At what biaxial strain in the (0001) plane does Mg3Hg2SeS4 (R3m) attain a mean nearest-neighbour distance of 2.5077 Å, to within 0.0020 Å? Calculations with SevenNet-0 in SevenNet 0.13.0 are used to answer this. Within this study, a crystal can be evaluated at -2, -1, 0, +1 and +2 % only.

The initial setting is +2 %. This gives 2.5399 Å. So far the value is too high. It is known that stretching a crystal usually moves its atoms apart. The search therefore moves to 0 %, and the result is 2.5248 Å. Drawing a straight line through the two most recent points, one expects the target at roughly −2.3 %. The run at −2 %, the nearest available setting, gives 2.5071 Å. This agrees with the target of 2.5077 Å within the tolerance, and the search ends after three runs.